Using CP2K with PBE+D3(BJ), the workflow calculates the minimum direct gap of 10 crystals that contain carbon one by one until it finds a value of 1.461 eV, within 0.080 eV. The table below lists the formation energy of each candidate, as known from earlier calculations.

```json
[
  {"candidate": "Si5PbC6", "structure": "P31m", "formation energy (eV/atom)": 0.0320},
  {"candidate": "SiC", "structure": "R3m", "formation energy (eV/atom)": -0.3305},
  {"candidate": "GeSnCO", "structure": "R3m", "formation energy (eV/atom)": 0.0511},
  {"candidate": "Si4SnC5", "structure": "P3m1", "formation energy (eV/atom)": 0.0422},
  {"candidate": "SnC", "structure": "wurtzite", "formation energy (eV/atom)": 0.8113},
  {"candidate": "Si5SnC6", "structure": "P31m", "formation energy (eV/atom)": -0.0988},
  {"candidate": "SnC", "structure": "zinc blende", "formation energy (eV/atom)": 0.8142},
  {"candidate": "Si5GeC6", "structure": "P31m", "formation energy (eV/atom)": -0.2040},
  {"candidate": "SnC", "structure": "P6_3/mmc", "formation energy (eV/atom)": 1.4444},
  {"candidate": "LiAlH2CO5", "structure": "Imma", "formation energy (eV/atom)": -1.8580}
]
```

Among crystals that contain carbon, earlier results show that those with a higher formation energy mostly have a smaller minimum direct gap. This guides the choice of the next candidate.

The search starts with Si5PbC6, and the calculation gives 2.645 eV.

Since the result lies above the target, a crystal with a higher formation energy is taken next: SnC (zinc blende), at 0.8142 eV/atom, which gives 1.361 eV.

Drawing a straight line through the two most recent results places the target near a formation energy of 0.7533 eV/atom. The nearest remaining crystal is SnC (wurtzite), at 0.8113 eV/atom, which yields 1.476 eV.

This crystal is therefore the one the search was looking for, and the search ends after three runs.